The question is which thickness of a film with (001) faces gives MoGe2 (I4/mmm) a density of states near the Fermi level of 1.3 states/eV per atom, with a tolerance of 0.1 states/eV per atom. PBEsol calculations in GPAW 26.7.0 settle it. Only the settings 4.1, 8.2, 12.3 and 16.4 Å are available for calculation, and no values in between can be run.

First, 16.4 Å: the run gives 0.5 states/eV per atom. The search began at the limit of the available settings, and the result there was too low. With only one direction left open, the next run took 8.2 Å and returned 0.7 states/eV per atom. The last step went the right way but not far enough, so 4.1 Å comes next. It gives 1.3 states/eV per atom. That result is within the tolerance, and the search stops after three runs.